# Matching the density of ZrHfSi2O8 (I-4m2) to a goal through the biaxial strain in the (001) plane

Using LDA in the unnamed plane-wave code, we look for the biaxial strain in the (001) plane that brings the density of ZrHfSi2O8 (I-4m2) to 5.70 g/cm³, with a tolerance of 0.02 g/cm³. The available settings are limited to -3, -1.5, 0, +1.5 and +3 %.

Our first try is at 0 %, which gives 5.94 g/cm³.

Our current value is too high, and stretching a crystal usually lowers its density. The search therefore moves to +1.5 %, which gives 5.82 g/cm³.

Drawing a straight line through the last two results, we expect the target near +3.0 %. We take the closest available setting, +3 %, and get 5.69 g/cm³.

The result falls within the tolerance, so the search is finished after three runs.